**Selecting among films that contain aluminium by work function**

To find a crystal with a work function of 3.21 eV within 0.04 eV among 10 films that contain aluminium, candidates are calculated one after another with PBE in VASP. The following table collects the mean nearest-neighbour distance of each candidate from earlier calculations.

\begin{tabular}{lrrr}
\hline
candidate & crystal structure & film & mean nearest-neighbour distance (Å) \\
\hline
AlFe(110) & – & 8 Å, Al at the surface & 2.5069 \\
Al3In(110) & Pmmm & 7.2 Å & 2.8961 \\
Al3Cu2(0001) & – & 12 Å, Cu at the surface & 2.6058 \\
Ca2Sc4Al3(11-20) & – & 7 Å, Ca at the surface & 2.9021 \\
Al4Ni3Sn2(001) & – & 12 Å, Sn at the surface & 2.6047 \\
Al2CoCu(010) & Pmc2\_1 & 15.3 Å & 2.4558 \\
Al3Pt4Si(001) & – & 10 Å, Si at the surface & 2.5349 \\
Ti2Al3Si(010) & – & 12 Å, Si at the surface & 2.7353 \\
LiYAlSi2(100) & Imm2 & 8.1 Å & 2.6067 \\
KLaAl8(010) & C2/m & 4.4 Å & 2.7976 \\
\hline
\end{tabular}

The choice is guided by earlier results for films that contain aluminium: in these, a larger mean nearest-neighbour distance mostly comes with a smaller work function.

Al3Cu2(0001) comes first and gives 4.60 eV. The value is too high, which points to a larger mean nearest-neighbour distance. The next candidate, Al3In(110) at 2.8961 Å, gives 4.04 eV. This is too high, so a crystal with a larger mean nearest-neighbour distance is next: Ca2Sc4Al3(11-20), with 2.9021 Å. It gives 3.20 eV. This is the crystal that matches 3.21 eV, found after three runs.